Controlling the lattice parameter b of Nb2CS2 (single layer) with the share of Nb replaced by Ta: a worked exercise

The task is to find the share of Nb replaced by Ta that brings the lattice parameter b of Nb2CS2 (single layer) to 5.6082 Å, within 0.0010 Å. Each run is a calculation with PBEsol in GPAW. The allowed settings are 0, 25, 50, 75 and 100 %, and no others.

Step 1: run at 75 %. The value is 5.6195 Å. The result is above the target. To learn which way the value moves, we run at 100 %. This gives 5.6246 Å.

A linear estimate from the last two runs gives about 20 %. The nearest setting we can use is 25 %. There the value is 5.6082 Å. The tolerance is met. The search took three runs.